Calculations with HSE06+D3(BJ) in VASP 6.6.1 are used to find, among 15 crystals of two elements, one whose band gap is 3.0 eV within 0.2 eV. Candidates are taken one at a time. Before these calculations, the crystal structures were relaxed with PBEsol.

For every candidate, the mean atomic mass is known in advance:

\begin{tabular}{lrr}
\hline
candidate & structure & mean atomic mass (u) \\
\hline
BeTe & NiAs type & 68.3 \\
GeO2 & P6\_222 & 34.9 \\
GaN & zinc blende & 41.9 \\
GeO2 & P3\_221 & 34.9 \\
Ag2Te & P2\_1/c & 114.4 \\
BeTe & wurtzite & 68.3 \\
SrF2 & fluorite & 41.9 \\
HgSe & wurtzite & 139.8 \\
Ge5C3 & P-43m & 49.9 \\
InAs & wurtzite & 94.9 \\
AlSb & zinc blende & 74.4 \\
Au2As & cubic Laves & 156.3 \\
SnO2 & P3\_121 & 50.2 \\
MgSe & wurtzite & 51.6 \\
AlSb & Cmcm & 74.4 \\
\hline
\end{tabular}

Among crystals of two elements, a higher mean atomic mass has mostly gone with a smaller band gap in earlier results, and the choice of candidates is guided by this.

The first candidate is BeTe (NiAs type), with a band gap of 0.0 eV.

This is too low, so the next candidate has a lower mean atomic mass: GeO2 (P6_222), with 34.9 u. It gives 5.2 eV.

A linear estimate based on the last two results puts the required mean atomic mass at about 49.0 u. The nearest candidate left is Ge5C3, with 49.9 u, and the calculation gives 0.0 eV.

The value is too low. A crystal with a lower mean atomic mass is taken next, GaN (41.9 u), and gives 3.0 eV.

The search therefore ends here, after four runs, with this crystal as the answer.